**Setting the mean nearest-neighbour distance of Ga4SeS3 (P3m1) by varying the pressure**

Using GPAW with PBE+D3(BJ), runs at several settings were made to find the pressure at which the mean nearest-neighbour distance of Ga4SeS3 (P3m1) is 2.3779 Å, within 0.0020 Å. Only the settings 0, 1, 2 and 4 GPa were available for the runs.

At 0 GPa, the first calculation gives 2.3874 Å. It is known that pressure usually brings the atoms closer together. As the current value was too high, this pointed towards 1 GPa, and that run returned 2.3790 Å. That is within the tolerance, so this run concluded the search.